To find a longitudinal speed of sound of 7.62 km/s within 0.20 km/s among 9 crystals with the rock-salt structure that contain nitrogen, the candidates are calculated one by one with PBE in the unnamed code.

The following table gives the known mean atomic mass of every candidate.

| candidate | mean atomic mass (u) |
|---|---|
| CrN | 33 |
| HfN | 96 |
| ScN | 29 |
| TaN | 97 |
| InN | 64 |
| NbN | 53 |
| TiN | 31 |
| ZrN | 53 |
| VN | 32 |

For crystals with the rock-salt structure that contain nitrogen, earlier results indicate that the mean atomic mass and the longitudinal speed of sound mostly move in opposite directions: a higher mean atomic mass tends to accompany a smaller value of longitudinal speed of sound. The choice of candidates follows this.

First, VN is calculated, giving a longitudinal speed of sound of 9.29 km/s.

This result is too high, so the next candidate has a higher mean atomic mass: NbN, with 53 u. It gives 7.59 km/s.

This is the crystal that was looked for, and the search ends.